Which of 12 crystals that contain oxygen has a degree of spin polarisation near the Fermi level of 82.19 %, within 4.00 %? To answer this, candidates are calculated one after another using revPBE in SIESTA 5.4.2. Note on method: the structures were relaxed with PBEsol ahead of, and independently of, the calculations reported here. The mean atomic mass is already known for every candidate and is listed below.

```
candidate                  mean atomic mass (u)
VAlO3 (R32)                               25.18
TiNbO4 (I-4m2)                            34.13
SrFe2O3 (Cmmm)                            41.22
HfRuSn2O6 (P4/mmm)                        61.30
SrCaVO4 (I4mm)                            34.66
VO2 (P4_2/mnm)                            27.65
BaRuO3 (cubic perovskite)                 57.28
La2TiFeO6 (P4/mmm)                        47.75
SrTi3O6 (R32)                             32.72
FeCoO2 (P4/mmm)                           36.69
CoCuO4 (Cmmm)                             31.08
Ba2MnFeO6 (P4/mmm)                        48.14
```

For crystals that contain oxygen, previous results indicate that the degree of spin polarisation near the Fermi level is mostly lower where the mean atomic mass is higher, and the search makes use of this. The first candidate is SrTi3O6, whose degree of spin polarisation near the Fermi level comes out at 94.31 %. This is too high, so a crystal with a higher mean atomic mass comes next: SrCaVO4, whose mean atomic mass is 34.66 u. It gives 83.61 %. This meets the target of 82.19 % to within tolerance, and the search among the crystals ends.